Finding the biaxial strain in the (001) plane at which TiVSi4 (F222) reaches a target density

The aim is to find the biaxial strain in the (001) plane at which TiVSi4 (F222) has a density of 4.655 g/cm³, to within 0.020 g/cm³. The runs use r2SCAN in VASP 6.6.1. The choice is limited to -3, -1.5, 0, +1.5 and +3 %. Settings in between can't be run.

The search begins at +1.5 %, with a result of 4.312 g/cm³. The value so far is too low. Since stretching a crystal usually lowers its density, the next setting to try is 0 %. It gives 4.421 g/cm³.

Drawing a straight line through the last two results gives roughly -3.2 %. The nearest setting we can use is -3 %, and it gives 4.652 g/cm³. This meets the target, and we stop.